Finding the share of Al replaced by Ga that gives Al2O3 (R3m) the wanted density

Here we search for the share of Al replaced by Ga that gives Al2O3 (R3m) a density of 4.4 g/cm³, within 0.1 g/cm³. Each run is a calculation with PBEsol in VASP. The available settings are 0, 25, 50, 75 and 100 %, and runs can only be done at these values.

The calculation at 50 % comes first and gives 5.0 g/cm³. Too high. To see which way the value moves, we need a second run, this time at 100 %. It gives 6.1 g/cm³.

Following a straight line through the last two runs, the target should be at about 23 %. So we try 25 %, the nearest available setting, and get 4.4 g/cm³. This falls within the tolerance, so the search is finished.